# Using pressure to adjust the volume per atom of WSi2 (I4/mmm)

Our task is to find the pressure that brings the volume per atom of WSi2 (I4/mmm) to 13.336 Å³, within 0.020 Å³. Each trial is a calculation with PBE, run in VASP 6.6.1. Not every setting can be computed. The runs are limited to 0, 2, 4, 6 and 8 GPa.

At 8 GPa, the starting point, the value comes out as 13.218 Å³.
Here the result is too low. Since pressure lowers the volume per atom, we can tell where to look rather than guess. The next run uses 4 GPa, and it yields 13.437 Å³.
A linear estimate from the last two runs puts the target at about 5.8 GPa. The closest setting we can use is 6 GPa, and it gives 13.325 Å³.
That is close enough to 13.336 Å³, and we can stop here.